The biaxial strain in the (001) plane at which the in-plane stress of Be2C (antifluorite) reaches 7.92 GPa, within 0.90 GPa, is determined from PET-OMAD-S calculations performed with UPET 0.3.1. Calculations were restricted to -1.6, -0.8, +0.8 and +1.6 %.

At -0.8 %, a value of -4.65 GPa is obtained. The current value was too low. Given that more stretching needs more tensile stress, a run at +1.6 % was carried out, and 8.51 GPa was found.

The target of 7.92 GPa is thus met within the tolerance, and no further runs were required. By interpolating between the calculated points, a value of precisely 7.92 GPa is expected near +1.492 %.